## What biaxial strain in the (010) plane brings SrCu2N2 (P2/m) to the wanted strain normal to the plane

The task is to find the biaxial strain in the (010) plane at which SrCu2N2 (P2/m) has a strain normal to the plane of -0.436 %, to within 0.080 %. The strain normal to the plane is calculated with PBEsol in the unnamed code. The available settings are -1.5, -0.75, +0.75 and +1.5 %, and no other values can be run.

We start at +1.5 %. The result is -0.734 %. The value so far is too low. Since a crystal that is stretched in a plane usually gets thinner across it, the next setting to try is -0.75 %, which gives 0.441 %. A linear estimate based on the last two runs gives about +0.93 %. Running at the nearest setting, +0.75 %, yields -0.386 %. This meets the target of -0.436 % within the tolerance, and the search ends.